# Search over share of Si replaced by Sn for a target density in Si3N4 (P6_3/m)

At which share of Si replaced by Sn does the density of Si3N4 (P6_3/m) come to 5.9 g/cm³, within 0.1 g/cm³? We answer this with calculations using PBEsol in the unnamed plane-wave code. Runs are possible only at 0, 16.7, 66.7, 83.3 and 100 %, and the search therefore stays within this set.

Starting at 83.3 %, we find 5.7 g/cm³. This is too low, and one run does not show which way to go, so we make a second run at 100 %. It gives 5.9 g/cm³. The target is met at 100 %, with 5.9 g/cm³. In total we use two runs.